Calculations with PBEsol, run in the unnamed code, are used to find the biaxial strain in the (001) plane that brings the c-axis Drude plasma energy of ReO3 (ReO3 type) to 5.794 eV, allowing 0.020 eV either way. Only certain settings are open to the calculations here, namely -2.4, -1.2, +1.2 and +2.4 %.

The first run, at -2.4 %, gives 5.862 eV. The search began at an extreme setting, and the result came out too high. That leaves settings on one side only. Trying -1.2 % next gives 5.827 eV. We are heading the right way but have not gone far enough, so +1.2 % comes next. It gives 5.747 eV. No setting meets the target of 5.794 eV. It lies between the values for the adjacent settings -1.2 % and +1.2 %, and both fall outside the tolerance. -1.2 % comes closest, with 5.827 eV. A simple linear interpolation puts the crossing point at around -0.2 %.